This search looked for the biaxial strain in the (001) plane that gave SrSnO3 (I4/mcm) a minimum direct gap of 1.99 eV, within 0.05 eV. The minimum direct gap was calculated with r2SCAN, using VASP. The only settings at which runs could be carried out were -3, -1.5, 0, +1.5 and +3 %.

The first run, at 0 %, gave 2.52 eV.

The value was above the target. Since one run could not show the direction, a second run was made at +1.5 %, which gave 2.25 eV.

A linear estimate based on the last two runs gave about +2.9 %. The run at the nearest available setting, +3 %, gave 1.99 eV.

Since this lay within the tolerance, no further runs were needed, and three runs had been made in total.